The aim was to find the biaxial strain in the (11-20) plane at which the mean nearest-neighbour distance of HfCoSi2Ge2 (R3m) reached 2.3694 Å, within 0.0030 Å. This was determined by calculations with PET-MAD-S 1.6 in UPET 0.3.1. At no setting other than -3, -2, -1 and 0 % was a run possible.

At -2 %, the starting point, the result was 2.3506 Å. The result up to this point was too low. Because stretching a crystal usually moves its atoms apart, the setting was changed to -1 %. This gave 2.3677 Å. This was within the tolerance, and the search ended.